Finding the biaxial strain in the (010) plane that gives MgZnCd2O4 (Cmc2_1) a chosen volume per atom

This search looks for the biaxial strain in the (010) plane at which the volume per atom of MgZnCd2O4 (Cmc2_1) equals 13.537 Å³, to within 0.020 Å³. All runs are done with r2SCAN in VASP 6.6.1. Only -3.6, -2.4, -1.2 and 0 % are possible as settings for the runs.

The first run, at 0 %, gives 13.968 Å³.

The current result is too high, and stretching a crystal usually gives it more volume. The search therefore continues with -1.2 %, which gives 13.837 Å³.

A straight line through the last two points crosses the target at about -3.9 %. Of the available settings, -3.6 % is nearest. It gives 13.551 Å³.

This is within the tolerance, and the search ends after three runs.

Below is a summary of all the runs, kept in the order in which they were done.

\begin{tabular}{lr}
\hline
strain (\%) & volume per atom (Å³) \\
\hline
0 & 13.968 \\
-1.2 & 13.837 \\
-3.6 & 13.551 \\
\hline
\end{tabular}